### Progress on adjusting strain along [11-20] under uniaxial stress to bring the volume per atom of Nb3W2Mo (P3m1) to a target value

At which strain along [11-20] under uniaxial stress does Nb3W2Mo (P3m1) reach a volume per atom of 17.065 Å³, within 0.008 Å³? We settle this with optB88-vdW calculations done in CP2K 2026.2. We can run the calculation at -1.6, -0.8, 0, +0.8 and +1.6 %, but not at settings between these values.

A first run at 0 % yields 17.024 Å³.

Our current value was too low. Physics helps here: stretching a crystal usually gives it more volume. That fixes the side of the next setting, +0.8 %, and the run there gave 17.063 Å³. That meets the target of 17.065 Å³ within the tolerance, which ends the search after two runs.